Which of 13 crystals that contain fluorine has a minimum direct gap of 8.1 eV, within 0.3 eV? The minimum direct gap is calculated for one candidate at a time with G0W0@PBE in ABINIT. The crystal structures had been relaxed beforehand with PBE. Known values of mean atomic mass for the candidates are listed in the following table.

| candidate | structure | mean atomic mass (u) |
|---|---|---|
| BiF3 | Fm-3m | 66.49 |
| RbF | CsCl type | 52.23 |
| ScF3 | Fm-3m | 25.49 |
| ZnF2 | fluorite | 34.46 |
| CaF2 | fluorite | 26.02 |
| CaF2 | Pmc2_1 | 26.02 |
| BaClF | P4/nmm | 63.93 |
| BaF2 | fluorite | 58.44 |
| Ba2NF | P-3m1 | 76.92 |
| KCaF3 | cubic perovskite | 27.23 |
| RbF | P6_3/mmc | 52.23 |
| CsHgF3 | cubic perovskite | 78.10 |
| KMgF3 | cubic perovskite | 24.08 |

The selection is guided by a trend seen in earlier results for crystals that contain fluorine: those with a higher mean atomic mass tend to have a smaller minimum direct gap.

1. The first result, for RbF (CsCl type), is 9.1 eV.
2. The last value being too high, BaF2 follows, with a higher mean atomic mass of 58.44 u. It returns 9.6 eV.
3. The result for BaF2 moved away from the target, contrary to the rule of thumb, so mean atomic mass is not all that matters. The search continues. Since the value exceeds the target, the next candidate has a higher mean atomic mass. This is BiF3 (66.49 u), which yields 5.7 eV.
4. A straight line through the last two results puts the target at a mean atomic mass of about 61.54 u. Of the remaining candidates, BaClF comes closest (63.93 u), and it gives 8.2 eV.

This is the crystal that was sought, and the search ends here.